This search concerned the pressure needed for CuO (rock salt) to reach a volume per atom of 8.768 Å³, within 0.030 Å³. The volume per atom was calculated with PBEsol, using Quantum ESPRESSO. Only the settings 0, 4, 8, 12 and 16 GPa were available for the runs.

At 0 GPa, the first run gave 9.098 Å³. The value so far was too high. Since pressure lowers the volume per atom, the next run used 4 GPa, which gave 8.941 Å³.

Drawing a straight line through the last two results placed the target near 8.4 GPa. The closest setting available was 8 GPa, and it gave 8.778 Å³. Since this fell within the tolerance, the search stopped after three runs.